Our goal: tune the thickness of a film with (010) faces until the density of states near the Fermi level of VW (Cmmm) comes to 1.15 states/eV per atom, to within 0.03 states/eV per atom. Each run is a PBEsol calculation done in GPAW. The settings we can run are 4.4, 6.6, 8.8 and 11 Å, and those are the only ones available to us.

The first run is at 8.8 Å, and it gives 0.90 states/eV per atom.

That is too low, and from one run we can't tell which way to go. So we try 6.6 Å as well, which gives 1.13 states/eV per atom.

Close enough, so no further runs are needed.